Looking through crystals that contain beryllium for the band gap we are after

Among 13 crystals that contain beryllium, which one has a band gap close to 1.532 eV? We accept anything within 0.200 eV. Each run is a PBE calculation in VASP.

We start from what earlier calculations give us. That is the mean nearest-neighbour distance of every candidate, listed below.

```
candidate    structure  mean nearest-neighbour distance (Å)
BeCd3Te2Se2       P3m1                                 2.61
YBe2N2Cl         P-6m2                                 2.01
ZnBe2Al2Pd          Pm                                 2.34
BePbS2            R-3m                                 2.55
Be3HgO4           Amm2                                 1.67
LaBe2N2Cl        P-6m2                                 2.06
Be3GaBi2P        P-6m2                                 2.40
LiBeP           P4/nmm                                 2.34
RbBe2BO3F2         R32                                 1.62
MgBe3O4          I-42m                                 1.71
MgBeTe4         P2_1/c                                 2.72
CaBe3O4          P-62c                                 1.69
ScBe5           P6/mmm                                 2.26
```

Earlier results for crystals that contain beryllium show a trend. Those with a larger mean nearest-neighbour distance mostly have a smaller band gap. We use this to guide the choice. First up is CaBe3O4, which gives 3.887 eV. Above target. We go to LaBe2N2Cl, with its larger mean nearest-neighbour distance of 2.06 Å, and get 1.483 eV. That is close enough to the target. This crystal is the one, and it took two runs to find.